This search asks which of 10 crystals of three elements reaches a mean nearest-neighbour distance of 2.14 Å, with a tolerance of 0.03 Å. The calculations use SevenNet-l3i5 in SevenNet and treat the candidates one by one.

We already know the mean atomic mass for all candidates, and it is listed below.

| candidate | mean atomic mass (u) |
|---|---|
| Sc6FeTe2 (P-62m) | 65 |
| ScIn5N6 (R3) | 59 |
| Cs2AuF4 (I4/mmm) | 77 |
| Ga4As3N (P-43m) | 65 |
| RbNiCl3 (P6_3/mmc) | 50 |
| Y3ScO6 (R3) | 41 |
| HfSn3O8 (I-42m) | 55 |
| Cd2SeS (R3m) | 84 |
| Hf2TiSe6 (Immm) | 98 |
| GaAl3N4 (P-43m) | 26 |

Earlier results for crystals of three elements show that those with a higher mean atomic mass mostly have a larger mean nearest-neighbour distance as well, and we can use this to guide our choice.

For HfSn3O8, the first candidate, the result is 2.04 Å. The result is too low. Following our rule, we turn to ScIn5N6, which has a higher mean atomic mass of 59 u, and obtain 2.16 Å. Since this result falls within the tolerance, we have found the crystal that matches 2.14 Å, after two runs.